This section describes how I searched 12 crystals that contain aluminium for a minimum direct gap of 4.362 eV (within 0.200 eV), computing the minimum direct gap for each candidate in turn with HSE03 in VASP. Before these calculations, I relaxed all structures with PBE. For all candidates, the mean atomic mass is known beforehand. The values are listed below.

<table>
<tr><th>candidate</th><th>mean atomic mass (u)</th></tr>
<tr><td>Al2AsP (P3m1)</td><td>40</td></tr>
<tr><td>AlIn3Sb4 (P3m1)</td><td>107</td></tr>
<tr><td>AlIn3N4 (P3m1)</td><td>53</td></tr>
<tr><td>Al2AsP (R3m)</td><td>40</td></tr>
<tr><td>Al3Sb2As (P3m1)</td><td>67</td></tr>
<tr><td>ScAlN2 (P3m1)</td><td>25</td></tr>
<tr><td>AlIn3P4 (P3m1)</td><td>62</td></tr>
<tr><td>AlBN2 (P3m1)</td><td>16</td></tr>
<tr><td>Al3In2Sb5 (R3m)</td><td>92</td></tr>
<tr><td>AlIn3Sb2P2 (Amm2)</td><td>85</td></tr>
<tr><td>AlIn3As4 (P3m1)</td><td>84</td></tr>
<tr><td>AlGa2SbP2 (P3m1)</td><td>58</td></tr>
</table>

I picked the next candidate using a trend seen in earlier results for crystals that contain aluminium, where those with a higher mean atomic mass mostly have a smaller minimum direct gap. Starting with AlIn3Sb4, I obtain 0.304 eV. Since the result falls short of the target, the next candidate has a lower mean atomic mass. I took Al2AsP (P3m1) (40 u) and obtained 2.444 eV. The value is below the target. Moving to a lower mean atomic mass, I calculated AlBN2, whose mean atomic mass is 16 u, and found 6.083 eV. Linearly, the last two results suggest a mean atomic mass of roughly 27 u. The nearest remaining candidate, ScAlN2 (25 u), gives 4.237 eV. With this result, the crystal meets the target value 4.362 eV, and no further candidates were needed.